Goal for Si3N4 (P6_3/m): find the biaxial strain in the (0001) plane at which its density reaches 3.239 g/cm³, within 0.008 g/cm³. We calculate this with PBE+D3 in CP2K. The available settings are limited to -1.6, -0.8, 0, +0.8 and +1.6 %, and the answer must be sought among these.

The first run, at +1.6 %, gives 3.075 g/cm³.

With the value too low and knowing that stretching a crystal usually lowers its density, we step over to 0 %. That run gives 3.156 g/cm³.

The linear estimate says about -1.64 %. We ran the nearest available setting, -1.6 %, and got 3.237 g/cm³.

That is within the tolerance, so the search stops here after three runs.